# Strain along [110] under uniaxial stress and the transverse strain of CdTe (zinc blende): locating a target value

We want the transverse strain of CdTe (zinc blende) to be −0.72 %, within 0.07 %. The question is which strain along [110] under uniaxial stress gives this. Calculations with bond-order in LAMMPS answer it. The runs can be done at -2.4, -1.2, +1.2 and +2.4 %. No other settings are possible.

The first run is at −1.2 %. It gives 0.36 %. The value so far is too high. We know that a crystal that is stretched in one direction usually shrinks across it. So the next setting is +2.4 %, on the side this points to. It gives −0.73 %. The target of −0.72 % is reached within the tolerance. The search ends after two runs.